Which of 10 germanium-doped crystals has a substitution energy of 1.40 eV within 0.20 eV? To answer this, candidates were calculated one after another using PET-OMat-S+D3(BJ) as implemented in UPET 0.3.1. Each candidate's change in volume per atom is already known from earlier calculations, and the values are tabulated as follows.

\begin{tabular}{lrrr}
\hline
candidate & crystal structure & defect & change in volume (\%) \\
\hline
GaIn4AsP4 & R3m & Ge-doped, cell of 30 atoms & 0.884 \\
NaSi & C2/c & Ge-doped, cell of 32 atoms & 0.269 \\
ZnSi2SnO7 & C2 & Ge-doped, cell of 33 atoms & 1.369 \\
GaIn3Te2Se2 & P3m1 & Ge-doped, cell of 32 atoms & -1.463 \\
Mg6BiSbAs2 & Fmm2 & Ge-doped, cell of 50 atoms & -0.897 \\
SbI3 & R-3 & Ge-doped, −0.5\% biaxial strain in the (0001) plane, cell of 32 atoms & -0.350 \\
YSc3InN5 & I4mm & Ge-doped, cell of 50 atoms & 3.056 \\
Al2In3As3P2 & R3m & Ge-doped, cell of 30 atoms & -1.286 \\
HfS3 & P2\_1/m & Ge-doped, cell of 32 atoms & 0.081 \\
Li2SiO3 & Cmc2\_1 & Ge-doped, cell of 36 atoms & 1.490 \\
\hline
\end{tabular}

The choice of the next candidate draws on earlier results for germanium-doped crystals, in which a larger change in volume per atom was mostly accompanied by a higher substitution energy.

The first calculation, for Ge-doped NaSi, yields a substitution energy of −0.27 eV. Since the result is too low, a candidate with a larger change in volume per atom was selected, namely Ge-doped ZnSi2SnO7 (1.369 %), which gives 3.46 eV. From the last two results, a linear estimate gives a change in volume per atom of approximately 0.761 %. Among the candidates not yet calculated, Ge-doped GaIn4AsP4 (0.884 %) is nearest, and its value is 1.32 eV. This crystal meets the requirement, and no further candidates were examined.